### Screening crystals that contain tellurium for a target degree of spin polarisation near the Fermi level

This section searches 11 crystals that contain tellurium for one with a degree of spin polarisation near the Fermi level of 58.64 %, within 2.00 %, calculating one candidate at a time with rVV10 in the unnamed plane-wave code. From earlier calculations, the mean nearest-neighbour distance of every candidate is already known, as listed below.

```
candidate  structure  mean nearest-neighbour distance (Å)
TiHgSnTe4        R3m                               2.9027
Ga2Fe2Te5      P-3m1                               2.7124
TiCdSnTe4        R3m                               2.8976
FeTe          P4/nmm                               2.5971
VSnTe4          P2/m                               2.7890
ZrVTe2S2       P-6m2                               2.7055
ReWTe2Se2       P3m1                               2.6337
TiZnSnTe4        R3m                               2.8126
V2Pb2Te5       P-3m1                               2.9621
TiTeS          P-6m2                               2.6506
Re2TeSe2S       P3m1                               2.5451
```

In earlier results for crystals that contain tellurium, those with a larger mean nearest-neighbour distance were mostly the ones with a higher degree of spin polarisation near the Fermi level. This is used to pick the next candidate.

1. Starting with TiTeS, the calculation gives 23.13 %.
2. For TiCdSnTe4, chosen for its larger mean nearest-neighbour distance of 2.8976 Å after a result that was too low, the calculation gives 58.36 %.

With this crystal found, the search is complete after two runs.